# Choosing from crystals that contain molybdenum by density of states near the Fermi level

Among 13 crystals that contain molybdenum, the aim is one with a density of states near the Fermi level of 0.26 states/eV per atom, within 0.03 states/eV per atom. Candidates are calculated one after another with r2SCAN in the unnamed plane-wave code. Structure relaxation was done earlier, with PBEsol.

For every candidate, the mean atomic mass is known in advance:

| candidate | mean atomic mass (u) |
|---|---|
| NbMoN2 (P-3m1) | 54 |
| MoSiO5 (Amm2) | 29 |
| WMo2 (Cmcm) | 125 |
| TaWMoP3 (P3m1) | 92 |
| Zr3MoN4 (Cmmm) | 53 |
| Cd2MoSiO6 (Fm-3m) | 44 |
| CoCu2Mo (P4mm) | 70 |
| TiNi2Pt2Mo (Cm) | 109 |
| WMo2 (C2/m) | 125 |
| IrMo (P-3m1) | 144 |
| ErNbMo2 (P2/m) | 113 |
| TiCu2Mo (P4mm) | 68 |
| MgMnMo2N4 (P-3m1) | 41 |

Among crystals that contain molybdenum, a higher mean atomic mass has mostly gone with a higher density of states near the Fermi level in earlier results. That guided the choice here.

WMo2 (C2/m) comes first. The calculation gives 0.48 states/eV per atom.

Since the value is too high, the next choice is TiNi2Pt2Mo, whose mean atomic mass is lower at 109 u. The result is 0.63 states/eV per atom.

Contrary to expectation from mean atomic mass, the result for TiNi2Pt2Mo lies further from the target. The search continues with another candidate. Since the value is too high, the next choice is NbMoN2, whose mean atomic mass is lower at 54 u. The result is 0.38 states/eV per atom.

Above the target. MgMnMo2N4 has a lower mean atomic mass, 41 u, and gives 0.25 states/eV per atom.

That meets the target of 0.26 states/eV per atom, and the search stops after four runs.